# Which of the crystals that contain lithium meets a shear modulus target

One candidate at a time, the shear modulus is calculated with MACE-MPA-0 in MACE until one of 10 crystals that contain lithium gives 9.04 GPa within 2.00 GPa. Known mean nearest-neighbour distance per candidate, taken from previous calculations:

```
candidate      structure  mean nearest-neighbour distance (Å)
NaLiB2O4              C2                                 1.66
Li4Sc2BiSbS8         P-1                                 2.64
NaLiCu2O4            P-1                                 1.95
Na3LiAl4O8            C2                                 1.89
Li2Ga2CdSn           R3m                                 2.73
Li2TaBiN4           C2/m                                 2.16
NaLi3Cu4O4          Imm2                                 1.93
NaLi2TlTe3        P4/mmm                                 2.99
Ca3Li3CdPb          R-3m                                 3.37
Na2LiGa3Se3S3       P31m                                 2.60
```

The choice of candidate relies on earlier results for crystals that contain lithium, in which a larger mean nearest-neighbour distance mostly came with a lower shear modulus. Starting with Na3LiAl4O8, the shear modulus comes out as 42.63 GPa. A larger mean nearest-neighbour distance should lower the result. Candidate Li2Ga2CdSn (2.73 Å) gives 17.18 GPa. A linear estimate through the last two points gives a mean nearest-neighbour distance of about 3.00 Å. Candidate NaLi2TlTe3 (2.99 Å) is nearest and gives 8.69 GPa. The target was 9.04 GPa, and this crystal meets it. Search stopped after three runs.